We look for the biaxial strain in the (001) plane that brings the volume per atom of CoNi2IrSi4 (Pm) to 12.39 Å³, to within 0.04 Å³, calculating with PBEsol in VASP. The settings available for the runs were -3, -1.5, 0, +1.5 and +3 %, and no others.

Our first run is at +3 %, and it comes out at 12.80 Å³.

The value so far is too high. Since stretching a crystal usually gives it more volume, the next setting should lie on the side that corrects this, so we try 0 %, which gives 12.41 Å³. This run, at 0 %, gives 12.41 Å³ and meets the target, so we stop after two runs.